Calculations with PBEsol, run in GPAW, are used to find the biaxial strain in the (0001) plane that brings the Fermi velocity of HfMoCN (P3m1) to 3.22 ×10⁵ m/s, allowing 0.02 ×10⁵ m/s either way. The choice is limited, as the calculations can be carried out only at -3.6, -2.4, -1.2 and 0 %.

The first run, at -3.6 %, gives 3.57 ×10⁵ m/s. The search began at an extreme setting, and the result came out too high. That leaves settings on one side only. Trying -2.4 % next gives 3.37 ×10⁵ m/s.

If the last two results are joined by a straight line, the target lies at about -1.5 %. The nearest setting available, -1.2 %, gives 3.23 ×10⁵ m/s. The result is within the tolerance, so the search finishes after three runs.